Calculations with PBEsol in VASP are used to find the share of Al replaced by Ga at which the formation energy of TiAl3O6 (R3) matches -2.2916 eV/atom, with a tolerance of 0.0600 eV/atom. Runs were possible at 0, 33.3, 66.7 and 100 % only, and the discussion below is confined to these settings.

As a starting point, the calculation at 100 % gives -2.1506 eV/atom.

The value obtained at the extreme setting used first is too high. This leaves only the settings on one side to be examined, beginning with 66.7 %, for which the calculation gives -2.4361 eV/atom. Although the target of -2.2916 eV/atom falls between the results obtained for 66.7 % and 100 %, which are neighbouring settings, neither result lies within the tolerance. Of the two, 100 % comes closest, giving -2.1506 eV/atom. A straight line drawn between the two results would meet the target at roughly 84 %.